**Determination of the share of Co replaced by Ni giving a set net spin moment per atom for Co4Rh (Immm)**

For Co4Rh (Immm), which share of Co replaced by Ni gives a net spin moment per atom of 1.45 μB within 0.04 μB? Calculations with PBEsol in GPAW 26.7.0 decide. Restriction: the setting is limited to 0, 25, 50, 75 and 100 %.

Starting at 100 %: 0.67 μB. Since the first run already sat at an end of the range and came out too low, every remaining candidate lies on one side of it. Next: 75 %. Result: 0.91 μB. A straight line through the last two runs reaches the target at about 19 %. The nearest available setting is 25 %, which gives 1.25 μB. Not yet at the target, though moving toward it. Run at 0 %: 1.45 μB. The target is 1.45 μB, and this result is within the tolerance. Total: four runs.

The runs, in order of execution:

```
share replaced (%)  net moment per atom (μB)
100                                     0.67
75                                      0.91
25                                      1.25
0                                       1.45
```